We look among 14 films that contain silicon for one with an ionisation energy of 8.0 eV, to within 0.1 eV. Each candidate is calculated separately with PBE in CP2K. Earlier calculations give the following values of band gap for the candidates:

```
candidate           crystal structure              film  band gap (eV)
MgSiN2(11-20)                     R3m             4.6 Å            1.2
SiGe2Sn(11-20)                    R3m   8.3 Å, H-capped            1.0
Si2N2O(010)                    Cmc2_1            11.1 Å            3.4
Si3Ge2(100)                      C2/m  11.4 Å, H-capped            1.1
SiO2(110)                      rutile             6.0 Å            4.0
K2SiF6(110)                     Fm-3m             5.8 Å            6.7
ZnSiN2(11-20)                    P3m1             7.7 Å            1.2
Si2GeC(010)                        Cm             3.4 Å            0.9
Si3Ge2Sn2C3(11-20)                R3m             3.6 Å            0.7
SiGeSn(110)                      C2/m   7.9 Å, H-capped            1.6
SiGeN2O(010)                       Cc            11.4 Å            2.3
Si3GeC4(010)                       Cm             7.1 Å            0.3
HfSiO4(110)                  I4_1/amd             7.0 Å            4.2
Si2Ge(100)                       C2/m   5.9 Å, H-capped            1.7
```

For films that contain silicon, previous results indicate that the ionisation energy mostly rises with the band gap: a larger band gap tends to mean a higher ionisation energy. The choice of candidate follows this trend.

1. The first candidate is SiGeSn(110), and its ionisation energy comes out at 5.0 eV.
2. That is below the target, so the next candidate should have a larger band gap: HfSiO4(110), whose band gap is 4.2 eV. It gives 8.0 eV.

That meets the requirement, and this crystal is the one the search was after. The search took two runs.